The aim is to find, among 12 crystals that contain lanthanum, a crystal whose volume per atom is 10.920 Å³ to within 0.600 Å³. Candidates were calculated one after another using SevenNet-0 in SevenNet 0.13.0.

Each candidate is listed below together with its known mean atomic mass.

```
candidate           mean atomic mass (u)
LaCuSn (P6_3/mmc)                    107
LaH3 (Fm-3m)                          35
La3NbO7 (Cmmm)                        57
LaSmCl6 (P-6)                         63
LaLuSi2O7 (C2)                        44
La2AlRuO6 (R-3)                       50
La2AgSi3Ge3 (Amm2)                    76
LaY4N5 (R-3m)                         56
KLaCd2O4 (P4/mmm)                     58
NaLaZr2O6 (P4/mmm)                    44
KLaHf2O6 (Pmm2)                       63
LaScAl2O6 (Imm2)                      33
```

Earlier results for crystals that contain lanthanum show that those with a higher mean atomic mass mostly have a larger volume per atom. This tendency guides the choice of the next candidate.

The value obtained for LaCuSn, the starting candidate, is 25.319 Å³. To lower the result, a candidate with a lower mean atomic mass is needed. La2AlRuO6, at 50 u, gives 12.025 Å³. The next candidate is LaLuSi2O7, selected for its lower mean atomic mass of 44 u, since the previous value was too high. Its result is 13.657 Å³. With LaLuSi2O7, the result departed from the target despite the rule of thumb. Other factors besides the mean atomic mass evidently play a part, and the search goes on. As the result exceeds the target, the search moves to a lower mean atomic mass. The next candidate, LaScAl2O6 (33 u), yields 10.507 Å³. This is the crystal that was looked for, and the search concludes after four runs.